Question: which biaxial strain in the (001) plane brings the volume per atom of Ba2HfPbO6 (P4/mmm) to 15.277 Å³, within 0.030 Å³? Method: PET-MAD-S 1.6+D3(BJ) in UPET 0.3.1. Only 0, +1, +2 and +3 % can be used as settings.

First run: 15.061 Å³ at 0 %. The value so far is too low. It is known that stretching a crystal usually gives it more volume. The next setting is therefore +2 %. It gives 15.518 Å³. The next setting comes from a straight line through the last two runs, which gives about +0.9 %. The nearest available choice is +1 %. The run there gives 15.289 Å³. The result meets the target within the tolerance. No further runs are needed.